### Finding the right pressure for a target mean nearest-neighbour distance of ZrNi2 (cubic Laves)

We want to find the pressure at which ZrNi2 (cubic Laves) has a mean nearest-neighbour distance of 2.5884 Å, to within 0.0020 Å. The calculations use PET-OMat-S in UPET 0.3.1. Only the settings 0, 1.5, 3 and 6 GPa can actually be computed here.

We start at 0 GPa and get 2.5968 Å. The current value is too high. From physics, pressure usually brings the atoms closer together, so the search moves on to 3 GPa. The result is 2.5812 Å. The last two runs, joined by a straight line, point to roughly 1.6 GPa. We take 1.5 GPa, the nearest option, which gives 2.5889 Å. That meets the target, so we stop after three runs.